Screening crystals of four elements by elastic constant C12

Goal: find, among 12 crystals of four elements, a crystal whose elastic constant C12 is within 4 GPa of 126 GPa. The elastic constant C12 of each candidate is calculated separately with PBEsol in Quantum ESPRESSO 7.5.

Earlier calculations give the formation energy of each candidate, listed below.

\begin{tabular}{lrr}
\hline
candidate & structure & formation energy (eV/atom) \\
\hline
HfTiPb2O6 & Fm-3m & -2.496 \\
GaBSbP & P3m1 & -0.019 \\
KYMgN2 & P-4m2 & -0.731 \\
ScGa2InO6 & P3m1 & -2.163 \\
ScAlIn2N4 & R3m & -0.713 \\
Ba2NbAlO6 & Fm-3m & -3.057 \\
YScGaN3 & P3m1 & -1.303 \\
ZnBeCdTe3 & P3m1 & -0.310 \\
LaYBe3As4 & P-6m2 & -0.506 \\
Mg2ZnCdO4 & R-3m & -1.966 \\
MgCdC2O6 & R-3 & -1.779 \\
AlGaInP3 & P3m1 & -0.370 \\
\hline
\end{tabular}

Earlier results for crystals of four elements show that those with a higher formation energy mostly have a lower elastic constant C12. This guides the choice of candidates.

Candidate 1, Mg2ZnCdO4, yields 107 GPa.

To bring the value up, HfTiPb2O6 is chosen for its lower formation energy of -2.496 eV/atom. It yields 113 GPa.

The result falls short of the target. Moving to a lower formation energy, we take Ba2NbAlO6 (-3.057 eV/atom), which gives 124 GPa.

This is the crystal the search was looking for.